Which of 16 point defects in crystals that contain scandium had a maximum gap near the Fermi level of 1.3 eV, within 0.1 eV? To find out, we calculated the maximum gap near the Fermi level of one candidate at a time, using r2SCAN in VASP 6.6.1. We began by looking up the change in volume per atom of each candidate, which earlier calculations had already provided. These values are collected here.

| candidate | crystal structure | defect | change in volume (%) |
|---|---|---|---|
| ScIn3N4 | Pm | 6.25% C | 0.679 |
| ScBiO3 | R3c | La-doped, cell of 30 atoms | 4.517 |
| ScTaO4 | P2/c | Pb-doped, cell of 24 atoms | 3.553 |
| MgSc2S4 | spinel | Pb-doped, cell of 28 atoms | 2.145 |
| ScBO3 | R-3c | 8.33% N | 1.199 |
| Y3Sc4N7 | C2/m | 14.3% O | −0.927 |
| Sc2Ni2BiSb | R3m | 14.3% Se | −0.736 |
| Sc2Ga2InN5 | R3m | Sn-doped, cell of 40 atoms | 1.478 |
| ScAl2InS6 | R3 | 25% Hg | 3.946 |
| ScAl3O6 | R3 | Cd-doped, cell of 40 atoms | 0.915 |
| Sc2AlInN4 | Pmm2 | Ga-doped, cell of 32 atoms | 0.605 |
| YScInN3 | P3m1 | Hg-doped, cell of 24 atoms | 1.026 |
| Sc4C3 | I-43d | Ag-doped, cell of 28 atoms | −0.637 |
| YSc2InN4 | P2/m | 6.25% O | −0.213 |
| ScIn5N6 | R3 | S-doped, cell of 24 atoms | 4.905 |
| YSc2N3 | I4/mmm | O-doped, cell of 30 atoms | −0.388 |

We used a trend seen in earlier results for point defects in crystals that contain scandium: those with a larger change in volume per atom mostly had a larger maximum gap near the Fermi level. This guided which candidate we picked.

The search started with O-doped YSc2N3. The calculation gave 0.5 eV. Since the value was too low, the next candidate needed a larger change in volume per atom. We took Cd-doped ScAl3O6 (0.915 %), which gave 5.3 eV. We drew a straight line through the last two results. It reached the target at a change in volume per atom of about −0.171 %, so we took YSc2InN4 with 6.25% O, the closest remaining candidate at −0.213 %. It gave 1.4 eV. This crystal met the target of 1.3 eV within the tolerance, so we stopped.